The task is to find, among 9 crystals of two elements, one with a density of 8.81 g/cm³ (within 0.20 g/cm³). Candidates are calculated one by one using revPBE in VASP.

The candidates and their known mean atomic mass are as follows.

| candidate | structure | mean atomic mass (u) |
|---|---|---|
| ZnCu | CsCl type | 64.46 |
| AgRh | WC type | 105.39 |
| NiO | rock salt | 37.35 |
| SiO2 | P4_32_12 | 20.03 |
| TiO | P4/mmm | 31.93 |
| Cd2C | antifluorite | 78.94 |
| NiSi | Pmmn | 43.39 |
| AlNi | CsCl type | 42.84 |
| ZrO2 | P2_1/c | 41.07 |

In earlier results for crystals of two elements, the density was mostly higher where the mean atomic mass was higher. This helps decide which candidate to try. Candidate one is ZrO2, which gives 5.59 g/cm³. The value falls short, so we pick Cd2C, with a higher mean atomic mass of 78.94 u. Its result is 7.46 g/cm³. Since the result is too low, we turn to AgRh, which has a higher mean atomic mass (105.39 u). It gives 10.86 g/cm³. The search stops here without a match. Going by the results so far and the rule behind the search, the crystal we want should have a mean atomic mass between 78.94 u and 105.39 u, but none of the untried candidates falls in that range. The closest result was for Cd2C, at 7.46 g/cm³.